To settle which strain along [0001] under uniaxial stress yields a band gap of 3.936 eV for CaCN2 (R-3m), within 0.020 eV, a series of revPBE calculations was run in GPAW 26.7.0. All values refer to crystal structures that were relaxed beforehand with PBEsol. Runs are available at 0, +1.5, +3 and +4.5 % and at no other settings.

The search begins at +3 %, where the result is 3.732 eV.

Since the value is too low and the direction is not yet known, a second run is made at 0 %. It yields 3.948 eV. That is within the tolerance, so the search ends there, after two runs.